The goal is a maximum zone-centre phonon frequency without LO shift of 159 cm⁻¹, within 20 cm⁻¹, among 12 crystals that contain hafnium. Each candidate is calculated in turn, using revPBE in SIESTA. Each candidate's mean atomic mass is known beforehand and given below.

| candidate | mean atomic mass (u) |
|---|---|
| ZrHfN2 (P4/mmm) | 74.43 |
| Hf2Au (I4/mmm) | 184.65 |
| HfTiN2 (P4/mmm) | 63.59 |
| SrHfP2 (R-3m) | 82.01 |
| Hf3NbO8 (I-42m) | 63.03 |
| Zr4HfN5 (I4/m) | 61.34 |
| HfN (rock salt) | 96.25 |
| HfSiO4 (Cmmm) | 45.10 |
| Zr2HfO6 (C2) | 50.77 |
| HfTa2 (cubic Laves) | 180.13 |
| HfSnO4 (Cmmm) | 60.20 |
| ZrHf3O8 (P-43m) | 62.89 |

Earlier results for crystals that contain hafnium show that those with a higher mean atomic mass mostly have a lower maximum zone-centre phonon frequency without LO shift. This guides the choice of candidates. We start with SrHfP2, which gives 318 cm⁻¹. With the result too high, we turn to HfN, which has a higher mean atomic mass (96.25 u). Result: 469 cm⁻¹. This run on HfN went the wrong way, showing that mean atomic mass is not the only factor. We continue the search. With the result too high, we turn to HfTa2, which has a higher mean atomic mass (180.13 u). Result: 222 cm⁻¹. Above target, so we choose a higher mean atomic mass. Hf2Au (184.65 u) gives 165 cm⁻¹. Here the search ends, since this is the crystal that was looked for.